We ask at which biaxial strain in the (100) plane the band gap of BeO (P4_2/mnm) reaches 8.818 eV, within 0.030 eV, and answer this with HSE06 calculations in VASP. It should be kept in mind that the calculations were restricted to 0, +1, +2 and +3 %.

The search opens with a run at 0 %, which gives 9.178 eV.
A value that is too high at the very end of the range leaves only one direction open. The search accordingly moves to +2 %, where the result is 8.892 eV.
The last step went in the right direction but not far enough, so the next run goes further, to +3 %. It gives 8.723 eV.
No available setting meets the target of 8.818 eV within the tolerance. The results for the neighbouring settings +2 % and +3 % bracket it, but both miss. Of the two, +2 % comes closest, giving 8.892 eV, and linear interpolation places the target at roughly +2.4 %.